**Finding the biaxial strain in the (10-10) plane at which CdS (P6_3mc) reaches the wanted minimum direct gap**

Goal: the biaxial strain in the (10-10) plane at which the minimum direct gap of CdS (P6_3mc) reaches 0.78 eV, within 0.01 eV. Calculations with LDA in Quantum ESPRESSO 7.5 answer this. Relaxation of the structures was done earlier, with PBEsol. The available settings are limited to 0, +0.5, +1 and +1.5 %.

The first result, at 0 %, is 0.85 eV. Result of the first run: too high, at the end of the range of settings. The search therefore continues on the one remaining side, with +0.5 %, which gives 0.81 eV.

A straight line through the last two results meets the target at about +0.88 %, so we run at the nearest available setting, +1 %, and get 0.78 eV. This is close enough to the target, and the search ends after three runs.

The runs described above are collected below in the order they were carried out.

| strain (%) | minimum direct gap (eV) |
|---|---|
| 0 | 0.85 |
| 0.5 | 0.81 |
| 1 | 0.78 |